## Looking for the right maximum gap near the Fermi level among point defects in crystals that contain germanium

There are 12 point defects in crystals that contain germanium to choose from, and the target is a maximum gap near the Fermi level of 2.3 eV, within 0.1 eV. Each candidate gets its own PBE calculation in VASP.

For every candidate, the distance to the site's neighbours is known from previous calculations:

| candidate | crystal structure | defect | mean distance to neighbours (Å) |
|---|---|---|---|
| Sc2GeTe4 | I-4m2 | 10% Pb | 3.18 |
| Zr2Pt2SiGe | R3m | Ag-doped, cell of 24 atoms | 2.70 |
| Mg2GeO4 | P-3m1 | P-doped, cell of 28 atoms | 2.21 |
| Si2GeN4 | Pm | C-doped, cell of 28 atoms | 1.84 |
| Si5GeN8 | I-4 | Sb-doped, cell of 28 atoms | 2.12 |
| BaHgGeSe4 | Ama2 | Si-doped, cell of 28 atoms | 2.31 |
| Ga4GeO8 | C2/m | Si-doped, cell of 26 atoms | 1.85 |
| ZnGeO3 | R-3 | Sb-doped, cell of 40 atoms | 2.06 |
| Si3GeO8 | P2/m | Hf-doped, cell of 48 atoms | 2.02 |
| Si3Ge | R-3m | Ga-doped, cell of 32 atoms | 2.41 |
| SiGeN2O | Cm | B-doped, cell of 30 atoms | 1.56 |
| HfGeO4 | I4_1/a | Nb-doped, cell of 24 atoms | 2.18 |

Guided by earlier results for point defects in crystals that contain germanium, the search relies on the finding that those with a larger distance to the site's neighbours mostly show a smaller maximum gap near the Fermi level.

The first candidate is P-doped Mg2GeO4, and its maximum gap near the Fermi level comes out as 0.6 eV.

To bring the value up, a crystal with a smaller distance to the site's neighbours is chosen: B-doped SiGeN2O, at 1.56 Å. It gives 3.1 eV.

Going by a straight line through the last two results, the target should sit at a distance to the site's neighbours of about 1.77 Å. Next comes C-doped Si2GeN4 (1.84 Å), giving 2.3 eV.

This is the crystal the search was looking for, found after three runs.